For ZrO2 (P4_2/nmc), the biaxial strain in the (001) plane is sought at which the band gap amounts to 4.12 eV, with a tolerance of 0.02 eV. Calculations with PBEsol in Elk serve to find it. All calculations were performed on structures that had been relaxed with PBE beforehand. The settings open to calculation are restricted to -3.6, -2.4, -1.2 and 0 %.

At −2.4 %, the first run yields 4.21 eV.

The value obtained is too high. To establish which way to go, a further run is carried out at −1.2 %, which yields 4.12 eV.

This value lies within the tolerance of the target, so the search is concluded after two runs.